At which biaxial strain in the (0001) plane does the mean nearest-neighbour distance of NbN (WC type) reach 2.198 Å, to within 0.002 Å? Calculations with r2SCAN in GPAW 26.7.0 are used to find out. Runs are possible at -4.5, -3, -1.5 and 0 % and at no other settings.

The search starts at 0 %. The result there is 2.228 Å.

The value so far is too high. Since stretching a crystal usually moves its atoms apart, the next setting to try is -3 %, which gives 2.199 Å.

The value lies inside the tolerance, so the search finishes with two runs.